**The density of states near the Fermi level of Ti3Co3SiGe2 (P-6) as a function of strain along [1-100] under uniaxial stress**

In this example, runs with PBEsol in Quantum ESPRESSO are made at different settings of strain along [1-100] under uniaxial stress until the density of states near the Fermi level of Ti3Co3SiGe2 (P-6) lies within 0.005 states/eV per atom of 0.792 states/eV per atom. For this question, the available settings are 0, +1.2, +2.4 and +3.6 % only.

The first run, at +2.4 %, gives 0.824 states/eV per atom.

The value is too high. To learn which way it moves, a second run is made at +3.6 %, and the result is 0.858 states/eV per atom.

A straight line through the last two points puts the target near +1.3 %. We run at +1.2 %, the nearest available setting, and obtain 0.793 states/eV per atom.

The target is reached within the tolerance after three runs, and the search ends here.